Here the question is which of 8 crystals of four elements reaches an effective electron mass of 0.423 mₑ within 0.020 mₑ, answered by calculating one candidate at a time with PBE in VASP 6.6.1. Each candidate's band gap has been obtained in earlier calculations. The values are summarised in the following table.

```json
[
  {"candidate": "CsKSnCl6 (F-43m)", "band gap (eV)": 2.550},
  {"candidate": "RbLaZr2O6 (P4/mmm)", "band gap (eV)": 2.965},
  {"candidate": "YAl2InO6 (R32)", "band gap (eV)": 2.227},
  {"candidate": "MgCd2TeSe2 (P3m1)", "band gap (eV)": 0.685},
  {"candidate": "ZnCdSiO4 (Pmma)", "band gap (eV)": 1.039},
  {"candidate": "Zn3CdTe2Se2 (Fmm2)", "band gap (eV)": 0.652},
  {"candidate": "TiSi2SnO8 (Pmmn)", "band gap (eV)": 1.763},
  {"candidate": "Cd8TeSe6S (F-43m)", "band gap (eV)": 0.371}
]
```

Since, for crystals of four elements, a larger band gap has mostly been found together with a larger effective electron mass, this trend served as a guide for the choice.

Calculation starts with TiSi2SnO8, which gives 1.614 mₑ. As the value is above the target, Cd8TeSe6S is chosen next for its smaller band gap of 0.371 eV, and it gives 0.050 mₑ. A linear estimate from the last two results places the target near a band gap of 0.703 eV, so MgCd2TeSe2, at 0.685 eV the closest among those left, is calculated next. It yields 0.088 mₑ. Since the value falls short, a candidate with a larger band gap comes next. That is ZnCdSiO4 (1.039 eV), which gives 0.223 mₑ. Based on the results so far and the rule guiding the search, the sought crystal should have a band gap between 1.039 eV and 1.763 eV. None of the untried candidates falls in this interval, so the search ended without a match after four runs. The closest result was that of ZnCdSiO4, at 0.223 mₑ.